A wanted band gap among films that contain gallium

Here, 9 films that contain gallium are candidates. One of them should have a band gap of 0.77 eV, within 0.08 eV. The candidates are calculated one by one with r2SCAN+D4, using the unnamed code. The mean nearest-neighbour distance of each candidate is known from earlier calculations. The values are listed below.

| candidate | crystal structure | film | mean nearest-neighbour distance (Å) |
|---|---|---|---|
| AlGaIn2P4(010) | Cm | 10.0 Å | 2.390 |
| Ga2O3(11-20) | R-3 | 7.6 Å | 1.835 |
| Zn2GaNO2(100) | Cmc2_1 | 9.6 Å | 1.905 |
| Al2Ga2SiO8(001) | C2/m | 14.9 Å | 1.773 |
| AgGaS2(110) | I-42d | 4.1 Å | 2.266 |
| Ga5In10Sb4As11(11-20) | – | 11 Å, Sb at the surface | 2.559 |
| Ga2PN(11-20) | P3m1 | 3.5 Å | 1.937 |
| GaSb(110) | zinc blende | 8.8 Å | 2.634 |
| Ga3AlN4(010) | C2/m | 4.5 Å | 2.020 |

The choice is guided by earlier results for films that contain gallium. In these, a larger mean nearest-neighbour distance mostly went with a smaller band gap. The search begins with Zn2GaNO2(100). It gives 1.90 eV. This is too high. So a crystal with a larger mean nearest-neighbour distance is taken next: AgGaS2(110), with 2.266 Å. It gives 2.89 eV. For AgGaS2(110), the value moved the wrong way. The mean nearest-neighbour distance is therefore not the only factor. The search goes on. Since the result is too high, we look for a larger mean nearest-neighbour distance. GaSb(110) has 2.634 Å. Its result is 0.76 eV. This is the crystal that was looked for, and the search ends.